The goal is a minimum direct gap of 7.13 eV, within 0.30 eV, among 8 crystals that contain potassium. We calculate candidates one by one with HSE03 in the unnamed code. All structures come from a prior relaxation with PBE. The known mean atomic mass of every candidate appears in the following table.

| candidate | structure | mean atomic mass (u) |
|---|---|---|
| K2TaNbO6 | P4/mmm | 45 |
| KScF4 | I-4m2 | 27 |
| KInF4 | I-4m2 | 38 |
| KGaF4 | I-4m2 | 31 |
| K2BaSi4 | Ima2 | 47 |
| K2TaSbO6 | P4/mmm | 48 |
| KAlF4 | I-4m2 | 24 |
| K2TaVO6 | P4/mmm | 41 |

Earlier results for crystals that contain potassium suggest a rule of thumb. If the mean atomic mass is higher, the minimum direct gap is mostly smaller, and this steers the search. We start with KScF4, which gives 8.08 eV. We need a lower result, so we take KGaF4, with a higher mean atomic mass of 31 u. The calculation gives 7.24 eV. This crystal meets the target of 7.13 eV, so the search ends after two runs.